Tuning the volume per atom of Ba2ZrHfO6 (P4/mmm) by biaxial strain in the (110) plane

Target: a volume per atom of 14.11 Å³ for Ba2ZrHfO6 (P4/mmm), within 0.02 Å³. I vary the biaxial strain in the (110) plane and calculate with SCAN, using VASP 6.6.1. The available settings are -2.4, -1.6, -0.8 and 0 %, and nothing in between.

I begin with -1.6 % and get 14.26 Å³. The value so far is too high. Since stretching a crystal usually gives it more volume, I moved to -2.4 %, which gave 14.10 Å³. That is within the tolerance, so I stop here.